**Tuning the heat capacity at 300 K of TiB2 (P6/mmm) by share of Ti replaced by Sc**

Sought: the share of Ti replaced by Sc that gives TiB2 (P6/mmm) a heat capacity at 300 K of 14.56 J/(K·mol of atoms) ± 0.09 J/(K·mol of atoms). Method: PBEsol. Program: VASP. Calculations are available only at 0, 33.3, 66.7 and 100 %.

Run 1: 66.7 %, result 15.75 J/(K·mol of atoms). The value exceeds the target. One run does not show which way to go, so the next is at 100 %, giving 16.26 J/(K·mol of atoms). Wrong direction. Reversing to 0 % yields 14.55 J/(K·mol of atoms). This satisfies the tolerance for the target value 14.56 J/(K·mol of atoms), and the search ends after three runs. Interpolation between the runs puts the exact value of 14.56 J/(K·mol of atoms) at about 0.6 %.